A target lattice thermal conductivity at 300 K among crystals of space group Imm2

Suppose we want a crystal with a lattice thermal conductivity at 300 K of 34.94 W/(m K), give or take 2.00 W/(m K), among 15 crystals of space group Imm2. We calculate the lattice thermal conductivity at 300 K of the candidates one by one with r2SCAN, using the unnamed plane-wave code. We do not need to calculate the mean atomic mass, because it is already known for all candidates, and the table lists it.

```
candidate   mean atomic mass (u)
Ga2In3P5                   63.88
GaIn4As2P3                 77.18
In3Sb2P                   103.16
Ga2InSb3                  103.26
Ga2InP3                    57.86
Cu2GeTe3                   97.09
MgCd2Te3                  105.32
Al2Ga2InN5                 37.83
Cu2GeSe3                   72.77
Zn2CdO3                    48.53
Al2Ga3As5                  63.77
Al3Sb2P                    59.24
Ga5SbAs4                   77.01
Cu2SnTe3                  104.77
CuSi2P3                    35.44
```

Earlier results for crystals of space group Imm2 show that those with a higher mean atomic mass mostly have a lower lattice thermal conductivity at 300 K. We used this to guide our choice of candidates.

We start with Ga2InSb3. Its lattice thermal conductivity at 300 K is 15.90 W/(m K). That lies below the target, so we move to GaIn4As2P3, which has a lower mean atomic mass of 77.18 u. The calculation gives 20.44 W/(m K). We need to bring the value up, so the next crystal should have a lower mean atomic mass. We pick Al3Sb2P (59.24 u) and get 37.94 W/(m K). The last two results define a straight line, which meets the target at a mean atomic mass of about 62.32 u. Of the remaining candidates, Al2Ga3As5 with 63.77 u is nearest to this, and it gives 33.59 W/(m K). This crystal is therefore the one we set out to find, with 34.94 W/(m K) as the target, and no further candidates needed checking.